For VB2 (P6/mmm) we are looking for the shear strain between [0001] and [11-20] that gives a mean nearest-neighbour distance of 1.8926 Å, with a tolerance of 0.0010 Å. The calculations use PBEsol in Quantum ESPRESSO 7.5. Keep in mind that runs are possible only at 0, +2.25, +4.5 and +6.75 %, and at no other setting.

The first run is at 0 %, and it gives 1.9072 Å. Starting at the edge of the available settings gave a value above what we want. Nothing lies past that edge, so the search can only continue inward, with +2.25 %. That run gives 1.8999 Å. A straight line through the last two runs reaches the target at about +4.5 %. The nearest setting we can use is +4.5 %, and it gives 1.8926 Å. This result is close enough to the target of 1.8926 Å, which ends the search.